## Screening crystals that contain fluorine for a given mean nearest-neighbour distance

Which of these 13 crystals that contain fluorine comes to a mean nearest-neighbour distance of 1.921 Å, within 0.030 Å? Each is calculated in turn with SevenNet-l3i5 using SevenNet.

For every candidate, the mean atomic mass is known in advance:

| candidate | structure | mean atomic mass (u) |
|---|---|---|
| Rb2SnF6 | P-3m1 | 44.8 |
| Li2TiF6 | P4_2/mnm | 19.5 |
| DyBi2O4F | P4/mmm | 82.9 |
| Cs4RbF5 | C2/m | 71.2 |
| KBrF6 | R-3 | 29.1 |
| Ca3CdF8 | Cmmm | 32.1 |
| Ag2F | CdI2 type | 78.2 |
| LaTaN2F2 | Cmc2_1 | 64.3 |
| BaAlGaO3F2 | P-62c | 40.0 |
| SrF2 | fluorite | 41.9 |
| NaBiBr2F2 | P4mm | 71.6 |
| Sr2CaF6 | Immm | 36.6 |
| ZrCdF6 | R-3m | 39.7 |

Among crystals that contain fluorine, a higher mean atomic mass has mostly gone with a larger mean nearest-neighbour distance in earlier results, and the search uses this.

The calculation for Ag2F, the first candidate, gives 2.510 Å. Since the value exceeds the target, Sr2CaF6 follows, with a lower mean atomic mass of 36.6 u. It yields 2.440 Å. The result is above the target. We turn to Li2TiF6, whose mean atomic mass is lower at 19.5 u, and obtain 1.929 Å. Li2TiF6 reaches 1.929 Å, which meets the target of 1.921 Å. This took three runs in total.